TiRu (CsCl type): finding the strain along [110] under uniaxial stress that gives a chosen volume per atom

At what strain along [110] under uniaxial stress does the volume per atom of TiRu (CsCl type) reach 14.75 Å³, within 0.01 Å³? Calculations with PBE in VASP 6.6.1 answer this question. Calculations can be run only at the settings -2.4, -1.2, 0, +1.2 and +2.4 %.

At 0 %, the calculation yields 14.60 Å³.

At this stage the value is too low. Because stretching a crystal usually gives it more volume, the search moves to +2.4 %. The result is 14.75 Å³.

With this result the target is met within the tolerance. In total the search took two runs.